# Searching films that contain zirconium for a target density of states near the Fermi level

The aim is to find, among 11 films that contain zirconium, one whose density of states near the Fermi level comes to 2.28 states/eV per atom, within 0.04 states/eV per atom. I ran PBEsol in Quantum ESPRESSO 7.5 for one candidate at a time. For reference, this table shows the mean nearest-neighbour distance of each candidate from earlier calculations.

```
candidate,crystal structure,film,mean nearest-neighbour distance (Å)
Zr4PN3(10-10),–,"11 Å, P at the surface",2.315
Zr2Rh(101),I4/mcm,4.2 Å,2.542
ZrHfCN(11-20),R3m,8.1 Å,2.184
ZrNb3(010),Cmmm,4.8 Å,2.738
Zr2Ti2C3N(11-20),R-3m,6.3 Å,2.057
ZrV2N3(10-10),P-3m1,5.2 Å,1.899
Zr2HfCN2(010),Imm2,4.6 Å,2.200
Zr3HfN4(11-20),P-6m2,7.9 Å,2.161
ZrNb3C2N2(11-20),P3m1,6.1 Å,2.087
Zr2CN(10-10),R-3m,5.7 Å,2.095
ScZr2(111),–,"8 Å, Zr at the surface",3.098
```

I chose candidates using a trend from earlier results for films that contain zirconium. Within this group, a larger mean nearest-neighbour distance is mostly accompanied by a higher density of states near the Fermi level. For the first candidate, ZrNb3(010), I obtained 1.49 states/eV per atom. The result was below the target, so the next run was ScZr2(111), with its larger mean nearest-neighbour distance of 3.098 Å. It gave 2.28 states/eV per atom. The value is close enough to 2.28 states/eV per atom, so this crystal is the one I wanted, found after two runs.